Calculations with PBEsol in VASP were used to find the biaxial strain in the (001) plane at which LiGa2AgS4 (I-42m) has a minimum direct gap of 1.55 eV, within 0.01 eV. No setting other than -1.2, 0, +1.2 and +2.4 % is accessible to the calculations.

The first run, at +1.2 %, gave 1.38 eV. The value was too low, but one run cannot show the direction. We therefore ran a second calculation at +2.4 % and obtained 1.29 eV. From the last two runs, a linear estimate puts the target at about -1.1 %. The run at the nearest setting, -1.2 %, yielded 1.55 eV. This lies within the tolerance of the target value. No further runs are needed.

The table below lists all runs described above in the order in which they were performed.

| strain (%) | minimum direct gap (eV) |
|---|---|
| 1.2 | 1.38 |
| 2.4 | 1.29 |
| -1.2 | 1.55 |